The task is to find the strain along [110] under uniaxial stress for which the minimum direct gap of Cu2O (Pn-3m) equals 2.02 eV, allowing 0.01 eV. Runs are done with HSE06 in VASP. Geometries: taken from a prior relaxation with PBEsol. Possible settings for the runs: 0, +1.5, +3 and +4.5 % only.

First run at +4.5 %: 1.99 eV.
A value below the target at the end of the range leaves only one direction open. The run with +1.5 % comes next and gives 2.05 eV.
A straight line through the last two runs reaches the target at about +3.0 %. Nearest available setting is +3 %, which gives 2.02 eV.
This is close enough to 2.02 eV, so the search ends here, after three runs.